Target maximum zone-centre phonon frequency without LO shift among crystals that contain tungsten

Calculations with PET-OMat-S in UPET are made one candidate at a time to find which of 14 crystals that contain tungsten has a maximum zone-centre phonon frequency without LO shift of 253.2 cm⁻¹, within 20.0 cm⁻¹.

For every candidate, the mean atomic mass is known in advance, as listed here.

| candidate | mean atomic mass (u) |
|---|---|
| ZrTiWC (P-6m2) | 83.74 |
| VWN2 (P-3m1) | 65.70 |
| W4Mo3 (C2/m) | 146.17 |
| TiVWC (P6_3mc) | 73.67 |
| V2W3 (C2/m) | 130.68 |
| CrWN (P4/nmm) | 83.28 |
| TaW2Si6 (C2/m) | 79.68 |
| Li2HfWO6 (R3) | 47.22 |
| TiCu4W (F-43m) | 80.98 |
| HfNb2WO8 (C2/m) | 56.34 |
| ZrTa2Nb2WN6 (P-6) | 75.57 |
| Ir7W (Fm-3m) | 191.17 |
| Co3Ni3W2 (Amm2) | 90.07 |
| Ti3VWC5 (R3m) | 43.84 |

Earlier results for crystals that contain tungsten show that a higher mean atomic mass mostly comes with a lower maximum zone-centre phonon frequency without LO shift. This trend guides the choice of candidates. For Li2HfWO6, the first candidate, the maximum zone-centre phonon frequency without LO shift comes out as 864.4 cm⁻¹. This is above the target, so the next candidate has a higher mean atomic mass: Ir7W, with a mean atomic mass of 191.17 u. It gives 192.1 cm⁻¹. The result is too low. The next candidate, V2W3, has a lower mean atomic mass (130.68 u) and gives 269.3 cm⁻¹. The search ends here, since this crystal meets the target within the tolerance.